Calculations with HSE06 in VASP 6.6.1 were run one candidate at a time to find which of 13 crystals of three elements had a band gap of 0.86 eV, within 0.10 eV. Before these calculations, the structures were relaxed with PBEsol. The known mean atomic mass of each candidate is given below.

| candidate | mean atomic mass (u) |
|---|---|
| ZrPdGe (half-Heusler) | 90.1 |
| Si7Ge4Sn (Cm) | 50.5 |
| TiPtSi (Pnma) | 90.3 |
| Hg4SeS3 (Cm) | 122.2 |
| In3AsP2 (Imm2) | 80.2 |
| In3As2P (I-4m2) | 87.5 |
| TiGeO4 (P2_1/c) | 30.7 |
| ScInN2 (Pmmn) | 46.9 |
| Al4InSb5 (R3m) | 83.2 |
| CuSbS2 (Pnma) | 62.4 |
| CaMn2P2 (P-3m1) | 42.4 |
| HfSiO4 (P-4m2) | 45.1 |
| Pb4SeS3 (R-3m) | 125.5 |

The choice of the next candidate followed earlier results for crystals of three elements, in which a higher mean atomic mass was mostly accompanied by a smaller band gap.

The calculation for the first candidate, TiPtSi, gave 0.00 eV.

Since the value was too low, the next candidate had a lower mean atomic mass. This was CuSbS2, with a mean atomic mass of 62.4 u, and it gave 1.51 eV.

A linear estimate from the last two results placed the target near a mean atomic mass of 74.4 u. The closest remaining candidate was In3AsP2 (80.2 u), which gave 1.12 eV.

Drawing a straight line through the last two results gave a mean atomic mass of about 92.1 u for the target. We chose ZrPdGe, whose mean atomic mass of 90.1 u was nearest among those left, and obtained 0.91 eV.

This crystal met the requirement, and no further candidates were checked.